This search looked for the biaxial strain in the (010) plane at which HfWO5 (Pmn2_1) had an in-plane stress of -8.4 GPa, within 0.8 GPa. All runs used PBE in VASP 6.6.1. The available settings were -2, -1, +1 and +2 %, and no runs were made at other values.

Starting at +2 %, the calculation returned 6.4 GPa. The value at that point was too high. Since more stretching needs more tensile stress, the next run used -1 %, which gave -4.1 GPa. A linear estimate from the last two runs put the target at about -2.2 %, so we ran at -2 %, the closest setting available. It gave -8.7 GPa. With this result inside the tolerance, the search was complete after three runs.